We seek, among 9 crystals that contain scandium, a crystal whose minimum direct gap equals 2.97 eV to within 0.08 eV, calculating the minimum direct gap of each candidate in turn with GPAW using PBE. The mean nearest-neighbour distance of each candidate is known from earlier calculations and is listed in the following table.

```
candidate                  mean nearest-neighbour distance (Å)
LaScO3 (cubic perovskite)                                2.204
BaSc2TiO6 (R32)                                          1.990
CaSc2CO2 (I4/mmm)                                        2.236
ScHF2 (P4/mmm)                                           1.985
Sc2Al3InN6 (Amm2)                                        2.063
BaSc2HfO6 (P4/mmm)                                       2.150
ScAlN2 (I4_1/amd)                                        2.051
ScTaO4 (P2/c)                                            1.971
ScPb2AsO6 (Imm2)                                         2.039
```

Among crystals that contain scandium, earlier results indicate that a larger mean nearest-neighbour distance mostly goes together with a smaller minimum direct gap, which served as a guide in selecting the next candidate. The first candidate is ScAlN2, whose minimum direct gap comes out as 1.09 eV. Too low a result leads next to ScTaO4, whose mean nearest-neighbour distance of 1.971 Å is smaller, and the calculation gives 4.03 eV. The linear estimate points to a mean nearest-neighbour distance of about 2.000 Å, and among the crystals still available BaSc2TiO6, at 1.990 Å, lies closest. It gives 2.26 eV. A straight line through the last two results puts the target at a mean nearest-neighbour distance of about 1.982 Å. Of the remaining candidates, ScHF2 comes nearest with 1.985 Å, and it gives 3.01 eV. The crystal thus satisfies the requirement, and the search concluded after four runs.